## Matching a wanted density within crystals of three elements: a computational search

We search 13 crystals of three elements for one with a density of 5.0 g/cm³ (to within 0.3 g/cm³), calculating candidates one by one with PBE in VASP.

Each candidate's mean atomic mass is already available, as shown below.

```
candidate  structure  mean atomic mass (u)
Li6GaIn5        P3m1                 57.12
HfWO5             Cc                 63.19
CoPd2Pt           Cm                116.71
NbMoS3        P2_1/m                 57.01
ZnAlAg6       P4/mmm                 92.45
Ge3SnO8         Cmmm                 38.72
Ti2AlRh       P4/mmm                 56.41
GeSnC14         Imm2                 22.47
ScNbSe3          R-3                 74.96
NaSbO2          C2/c                 44.19
Mg3B2Se6        Pnnm                 51.67
NaBiO2      I4_1/amd                 65.99
Co6WMo         P-6m2                 79.17
```

Earlier results for crystals of three elements show that those with a higher mean atomic mass mostly have a higher density, which guides our choice among them.

ZnAlAg6 comes first, and its density is 9.0 g/cm³.

The result is above the target. Next is Li6GaIn5, with a lower mean atomic mass of 57.12 u, giving 4.8 g/cm³.

The search ends here, since this crystal is the one that matches 5.0 g/cm³.